### Setting the volume per atom of SiPCl (Cc) by varying the strain along [001] under uniaxial stress

The task is to find the strain along [001] under uniaxial stress at which SiPCl (Cc) has a volume per atom of 25.9 Å³, to within 0.1 Å³. Each run uses r2SCAN+D3(BJ) in VASP 6.6.1. Runs can only be done at -1.6, -0.8, 0, +0.8 and +1.6 %. Nothing in between is available.

A first run at +0.8 % gives a value of 26.4 Å³. The value so far is too high. Since stretching a crystal usually gives it more volume, the next run moves to 0 %, which gives 26.2 Å³. Not far enough yet, so the search moves on to -1.6 %, which gives 25.9 Å³. This lies within the tolerance, and the search ends.